Target: a minimum direct gap of 1.2 eV, within 0.1 eV, among 10 crystals of two elements. Each candidate is calculated with WC in PySCF, one after the other. These calculations start from structures relaxed with another method, r2SCAN.

The table below gives the known mean atomic mass for every candidate.

```
candidate            mean atomic mass (u)
ZnS (P6_3mc)                           49
LiO (P6_3/mmc)                         11
ZnSe (zinc blende)                     72
ZnS (zinc blende)                      49
ZnTe (zinc blende)                     96
Ca2Ge (Pnma)                           51
MgC2 (rutile)                          16
CaS (rock salt)                        36
Li2O (antifluorite)                    10
BAs (zinc blende)                      43
```

Earlier results for crystals of two elements show that those with a higher mean atomic mass mostly have a smaller minimum direct gap. The search uses this to choose the next candidate. The first candidate is CaS, with a minimum direct gap of 3.5 eV. Since the value is above the target, a crystal with a higher mean atomic mass is chosen next. This is ZnSe, at 72 u, and it gives 1.1 eV. This crystal is the one that was looked for, and the search ends after two runs.